The question is at which thickness of a hydrogen-capped film with (10-10) faces the minimum direct gap of SnC (wurtzite) reaches 1.89 eV, within 0.04 eV. I answer it with PBEsol calculations in VASP. The protocol allows runs at 6.1, 9.2, 12.3 and 15.4 Å and at no other settings.

The first run, at 6.1 Å, gives 2.29 eV. I began at the extreme setting of the range. That result was above the target, which leaves only the settings on one side. With 12.3 Å I get 1.64 eV. The results at 6.1 Å and 12.3 Å bracket the target. Next I take 9.2 Å, between the two, with a result of 1.89 eV. That meets the target of 1.89 eV within the tolerance, and the search ends after three runs.